Finding the biaxial strain in the (0001) plane that gives ScGaO3 (R32) a chosen mean nearest-neighbour distance

We seek the biaxial strain in the (0001) plane at which ScGaO3 (R32) has a mean nearest-neighbour distance of 2.0389 Å, within 0.0030 Å. The calculations use PBE in the unnamed code. We can run the calculation at -2.4, -1.2, 0, +1.2 and +2.4 %, and at no other setting.

First run: at 0 %, the value is 2.0118 Å. The value so far is too low. We know that stretching a crystal usually moves its atoms apart. The next setting is therefore +2.4 %. It gives 2.0393 Å. This matches the target of 2.0389 Å within the tolerance. The search ends after two runs.